We look for a crystal with a refractive index of 1.764, within 0.040, among 12 crystals of three elements. Each candidate is calculated separately with r2SCAN, using the unnamed plane-wave code.

Earlier calculations provide the minimum direct gap for every candidate. These values are collected in the following table.

```
candidate          minimum direct gap (eV)
La2Si2O7 (P2_1/m)                      5.5
Al2AsP (R3m)                           2.6
Hf3SiO8 (Immm)                         3.3
ThSO (P4/nmm)                          1.5
BaTiO3 (P4mm)                          2.7
MgBeC4 (Cmmm)                          2.9
CdCO3 (R-3c)                           4.4
NbGaCl6 (R-3)                          1.5
YTa3O9 (Pnma)                          3.3
In2CdTe4 (I-4)                         1.4
ZrHf3O8 (P-42m)                        5.1
TaInO4 (P2/c)                          4.4
```

The search is guided by a trend seen in earlier results for crystals of three elements, where a larger minimum direct gap mostly comes with a lower refractive index.

For MgBeC4, the first candidate, the result is 2.159. Since the last result is too high, CdCO3 is chosen next for its larger minimum direct gap of 4.4 eV. The calculation gives 1.769. Its result matches the target of 1.764 within the tolerance, so the search stops after two runs with this crystal.